Which biaxial strain in the (11-20) plane brings the mean nearest-neighbour distance of TiB2 (P6/mmm) to 1.9548 Å, give or take 0.0030 Å? The answer comes from RPBE calculations in ABINIT. Results are available for -3, -2, -1 and 0 %, and nowhere in between.

First, at -2 %: 1.9362 Å. The value so far is too low. Since stretching a crystal usually moves its atoms apart, the next run uses -1 %, which gives 1.9545 Å. That result is close enough to 1.9548 Å, and the search stops after two runs.